## Finding the biaxial strain in the (0001) plane that gives ZnCdTe2 (R3m) a chosen mean nearest-neighbour distance

We seek the biaxial strain in the (0001) plane at which ZnCdTe2 (R3m) has a mean nearest-neighbour distance of 2.6260 Å, within 0.0009 Å. The calculations use LDA in the unnamed code. The search is limited to the settings -2.25, -1.5, -0.75 and 0 %.

First run: at 0 %, the value is 2.6436 Å. The value so far is too high. We know that stretching a crystal usually moves its atoms apart. The next setting is therefore -1.5 %. It gives 2.6318 Å. A linear estimate puts the target at about -2.24 %. The closest setting we can use is -2.25 %. This yields 2.6260 Å. This matches the target of 2.6260 Å within the tolerance. The search ends after three runs.

All runs from the steps above are collected below in the order in which they were made.

| strain (%) | mean nearest-neighbour distance (Å) |
|---|---|
| 0 | 2.6436 |
| -1.5 | 2.6318 |
| -2.25 | 2.6260 |